# Screening of crystals that contain phosphorus for a prescribed minimum optical phonon frequency

Target: minimum optical phonon frequency of 51.12 cm⁻¹, tolerance 9.00 cm⁻¹. Candidates: 12 crystals that contain phosphorus. Method: PBE+D3. Program: SIESTA. Calculations are made one candidate at a time.

Earlier calculations give the following values of volume per atom for the candidates.

\begin{tabular}{lrr}
\hline
candidate & structure & volume per atom (Å³) \\
\hline
Li4PH & I4\_1/a & 13.619 \\
B2PN & Cm & 9.801 \\
In5AsP4 & I-4 & 26.820 \\
Mg2PI & R3m & 30.127 \\
Al2GaAsP2 & I-4m2 & 21.626 \\
Mg2PCl & R3m & 25.304 \\
B2PN & Amm2 & 10.739 \\
Al2PN & R3m & 15.206 \\
GaIn4As2P3 & R3m & 26.470 \\
BP & wurtzite & 11.853 \\
In3BP4 & P-43m & 21.913 \\
Al2BAsP2 & I-4m2 & 18.324 \\
\hline
\end{tabular}

Selection rule, valid for crystals that contain phosphorus: a larger volume per atom mostly indicates a lower minimum optical phonon frequency, according to earlier results.

1. The search begins with In5AsP4, which gives 65.94 cm⁻¹.
2. The value is too high. Mg2PI, with its larger volume per atom of 30.127 Å³, is calculated next and yields 52.25 cm⁻¹.

The result agrees with the target of 51.12 cm⁻¹ within the tolerance. This crystal is therefore the one sought, found after two runs.